### Search for the biaxial strain in the (100) plane that gives WMoSe2S2 (Cm) a target strain normal to the plane

At which biaxial strain in the (100) plane does WMoSe2S2 (Cm) have a strain normal to the plane of −0.601 %? A deviation of up to 0.090 % is accepted. The search uses PBE+D3(BJ) calculations run in VASP. Only the settings -1.5, -0.75, +0.75 and +1.5 % are available for runs.

The first run is made at −1.5 %. It gives 0.874 %.

The last result was too high. It follows from physics that a crystal that is stretched in a plane usually gets thinner across it. The search accordingly proceeds to −0.75 %. The run gives 0.438 %.

By a straight line through the last two points, the target lies near +1.04 %. +0.75 % is the nearest setting available. It yields −0.432 %.

Moving on in the same direction, the next run is at +1.5 %. The result is −0.862 %.

Between +0.75 % and +1.5 % there is no further setting. Their results enclose the target of −0.601 %. Each result is outside the tolerance. The nearest is +0.75 %. It gives −0.432 %. The target would be reached at about +1.04 % on a straight line.

The following table gives every run described so far. The rows follow the order in which the runs were made.

| strain (%) | normal strain (%) |
|---|---|
| −1.5 | 0.874 |
| −0.75 | 0.438 |
| 0.75 | −0.432 |
| 1.5 | −0.862 |